Search among crystals of space group Im-3 for a specified lattice parameter a

The aim is to find which of 13 crystals of space group Im-3 has a lattice parameter a of 9.1946 Å, to within 0.1000 Å. The lattice parameter a is calculated for one candidate at a time with PBEsol in VASP 6.6.1. The search is guided by the mean atomic mass, which is already known for all candidates:

| candidate | mean atomic mass (u) |
|---|---|
| LaRu4As12 | 85 |
| NiSb3 | 106 |
| Co12W | 69 |
| CaCu4Sb12 | 103 |
| LaFe4Sb12 | 107 |
| Al12Mo | 32 |
| CaOs4Sb12 | 133 |
| Ga12Mo | 72 |
| CoSb3 | 106 |
| CeRu4Sb12 | 118 |
| PrOs4P12 | 75 |
| Cu3Si4O12 | 26 |
| WO3 | 58 |

In earlier work on crystals of space group Im-3, those with a higher mean atomic mass were mostly found to have a larger lattice parameter a. Candidates are picked with this in mind.

A first calculation, for PrOs4P12, returns 8.0532 Å.

With the value below the target, a candidate with a higher mean atomic mass is needed, and CeRu4Sb12 (118 u) gives 9.2484 Å.

This crystal is therefore the one being looked for.